# Finding the biaxial strain in the (001) plane at which PbTiO3 (P4mm) reaches a target strain normal to the plane

At which biaxial strain in the (001) plane does the strain normal to the plane of PbTiO3 (P4mm) come to 5.746 %, within 0.500 %? This was determined from PBEsol calculations in VASP 6.6.1. Only the settings -1.6, -0.8, +0.8 and +1.6 % are accessible in the present set of runs.

Our initial setting of +1.6 % gives -3.403 %. At this stage the result was too low. It is known that a crystal that is stretched in a plane usually gets thinner across it, so +0.8 % was chosen next, giving -1.971 %.

Continuing beyond the previous setting to -1.6 % gives 5.835 %. No further settings were tried, as this value falls within the tolerance. The search thus required three runs. The interpolated setting for exactly 5.746 % is about -1.573 %.